**A target mean nearest-neighbour distance among crystals that contain antimony**

Which of 11 crystals that contain antimony has a mean nearest-neighbour distance of 2.6934 Å, within 0.0200 Å? We calculate the mean nearest-neighbour distance for one candidate at a time with PBEsol in VASP. Below, the candidates are listed with their known mean atomic mass.

```
candidate      structure  mean atomic mass (u)
Be3Sb2             P-3m1                 54.11
AlGa2Sb2As          F222                 80.81
Sc2NbVAl4Sb4        C222                 69.06
CaAg4SbP             R3m                 89.18
Al6Sb3As2P            Pm                 59.00
AlGaSbAs              Cm                 73.35
KCuSbO3             Imm2                 45.40
Al2InSbAs2          Imm2                 73.40
MgSiSbAs      I2_12_12_1                 62.27
BSi2Sb             I-42d                 47.19
La2CuPdSb4         P-4m2                116.85
```

Within crystals that contain antimony, earlier results show that the mean nearest-neighbour distance is mostly larger when the mean atomic mass is higher. Candidates are chosen with this in mind.

We start with Be3Sb2 and obtain a mean nearest-neighbour distance of 2.4509 Å. This is too low, so the next candidate has a higher mean atomic mass: Al2InSbAs2, with 73.40 u. It gives 2.5246 Å. We need a higher value and therefore a higher mean atomic mass. The next candidate, CaAg4SbP (89.18 u), yields 2.7171 Å. A straight line through the last two results puts the target at a mean atomic mass of about 87.24 u. Of those left, AlGa2Sb2As comes nearest (80.81 u), and it gives 2.7030 Å. The result for AlGa2Sb2As is 2.7030 Å. This meets the target, and the search is complete.